**Finding the strain along [0001] under uniaxial stress that gives Mg3ZnO4 (R-3m) a chosen minimum direct gap**

The strain along [0001] under uniaxial stress is varied until the minimum direct gap of Mg3ZnO4 (R-3m), calculated with r2SCAN in VASP 6.6.1, lies within 0.008 eV of 3.821 eV. Before these calculations, all structures had been relaxed with PBE. The choice is limited to -0.5, 0, +0.5 and +1 %, since runs are possible only there.

A first run at 0 % yields 3.845 eV. The result lies above the target, and one run cannot tell which way to move. Trying +0.5 % gives 3.804 eV. No setting meets the target of 3.821 eV. It lies between the results for 0 % and +0.5 %, and the closer of these is +0.5 % with 3.804 eV. Linear interpolation places the target near +0.29 %.